Adjustment of share of Si replaced by Al to reach a chosen distance to the site's neighbours for Si5Sn (Imm2)

Calculations with PET-OMat-S in UPET serve to establish the share of Si replaced by Al at which Si5Sn (Imm2) attains a distance to the site's neighbours of 2.4100 Å, within 0.0100 Å. The available runs are restricted to the settings 0, 4, 10 and 20 %.

The initial run is made at 10 % and gives 2.4571 Å.

As the value is too high and its dependence on the setting is not yet known, the next run is placed at 20 %. It gives 2.4930 Å.

The direction of the last step was wrong. A run at 0 %, on the other side, gives 2.3812 Å.

A straight line through the last two runs reaches the target at about 5.2 %. The nearest available setting is 4 %, which gives 2.4500 Å.

Neither 0 % nor 4 %, which are neighbours among the available settings, gives a result within the tolerance, although the target of 2.4100 Å lies between them. The nearest is 0 % with 2.3812 Å. Interpolating linearly, the target would be reached at about 1.7 %.

Listed in chronological order, the runs were as follows.

\begin{tabular}{lr}
\hline
share replaced (\%) & mean distance to neighbours (Å) \\
\hline
10 & 2.4571 \\
20 & 2.4930 \\
0 & 2.3812 \\
4 & 2.4500 \\
\hline
\end{tabular}